At which biaxial strain in the (001) plane does the volume per atom of SiGeO4 (Cmmm) come to 8.70 Å³? The tolerance is 0.02 Å³. To answer this, I ran PET-OMAD-S calculations in UPET 0.3.1. Results can be computed for 0, +0.8, +1.6 and +2.4 %, but not for any other setting.

I started at 0 %. This gives 8.62 Å³. So far the result is too low. Since stretching a crystal usually gives it more volume, the next setting should be +0.8 %. The run with +0.8 % gives 8.71 Å³. The result matches 8.70 Å³ within the tolerance. So the search stops after two runs. Between the runs, an interpolation puts exactly 8.70 Å³ at about +0.711 %.